# Finding the share of Ge replaced by Si that gives Ge2SnN4 (Pm) a chosen band gap

The goal is the share of Ge replaced by Si at which Ge2SnN4 (Pm) has a band gap of 1.806 eV, to within 0.050 eV. Each run uses optB86b-vdW in VASP. r2SCAN was used for the relaxation that preceded these calculations. Calculations can be done for 0, 25, 50, 75 and 100 % and for no other setting.

The first run, at 100 %, gives 2.149 eV. The value from the first run is too high. That run used an extreme setting, so every remaining setting lies on one side. We try 50 % next and get 1.796 eV. The target is 1.806 eV, and this result lies within the tolerance. We stop here.